Finding the right biaxial strain in the (001) plane for a chosen density in KMgF3 (cubic perovskite)

The goal is a density of 2.987 g/cm³ for KMgF3 (cubic perovskite), give or take 0.010 g/cm³. The question is what biaxial strain in the (001) plane gets there. We use PBE calculations in VASP 6.6.1 to find out. Runs were possible at a fixed set of settings only. These were 0, +1.2, +2.4 and +3.6 %.

We start at +2.4 %. The result is 2.920 g/cm³. The search tries 0 % next and gets 3.019 g/cm³. The reason for this choice is simple. The value was too low, and stretching a crystal usually lowers its density. Draw a straight line through the last two points. It reaches the target near +0.8 %. At +1.2 %, the nearest option, the result is 2.969 g/cm³. The search ends without a match. The target of 2.987 g/cm³ lies between the results for 0 % and +1.2 %, two neighbouring settings. Neither result is within the tolerance. The closest is +1.2 %, with 2.969 g/cm³. A straight line between the two results reaches the target at about +0.8 %.